Locating the pressure at which ReMo (Cmm2) reached the desired density

The search concerned ReMo (Cmm2): at which pressure would its density be 15.92 g/cm³, within 0.02 g/cm³? It was carried out with PET-OMAD-S in UPET 0.3.1. Calculations could be performed at 0, 3, 6 and 9 GPa, and at these settings alone.

A first run was made at 9 GPa. It gave 16.07 g/cm³. Because pressure raises the density, and the value up to this point was too high, 3 GPa was taken as the next setting. It yielded 15.78 g/cm³.

By a linear estimate through the last two points, the target lay at about 5.9 GPa. At 6 GPa, the nearest setting that could be used, the result was 15.93 g/cm³. The result was therefore close enough to the target of 15.92 g/cm³, and no further runs were made.

For reference, every run of this search is collected below in chronological order.

| pressure (GPa) | density (g/cm³) |
|---|---|
| 9 | 16.07 |
| 3 | 15.78 |
| 6 | 15.93 |